This search looked for the share of Hf replaced by Zr at which HfS (WC type) had a volume per atom of 17.647 Å³, within 0.040 Å³. All runs used PBE in VASP 6.6.1. Only the settings 0, 33.3, 66.7 and 100 % were accessible to the calculations.

Starting at 0 %, the calculation returned 17.174 Å³. The first result, obtained at the end of the available range, was too low. Only one direction was left to search, and 33.3 % was tried next. It gave 17.410 Å³. The last two runs, joined by a straight line, pointed to about 67 %. The next run was therefore made at 66.7 %, the nearest available setting, and gave 17.649 Å³. That result was close enough to 17.647 Å³, so the search stopped after three runs.